### Finding the strain along [001] under uniaxial stress at which Co10NiPd5 (Pm) has a given density

Exercise: at which strain along [001] under uniaxial stress does the density of Co10NiPd5 (Pm) reach 9.775 g/cm³, within 0.006 g/cm³? We answer this with calculations using EAM in LAMMPS 22 Jul 2025. The allowed settings are -1, 0, +1 and +2 %. We cannot run a calculation at any other setting.

Start with 0 %. The calculation returns 9.864 g/cm³.

The value so far is too high. We know that stretching a crystal usually lowers its density. So the next setting is +1 %, on the side this points to. It gives 9.820 g/cm³.

By a linear estimate, the target is reached at about +2.0 %. We take +2 %, the nearest setting. The run gives 9.775 g/cm³.

That is within the tolerance, and no further run is needed.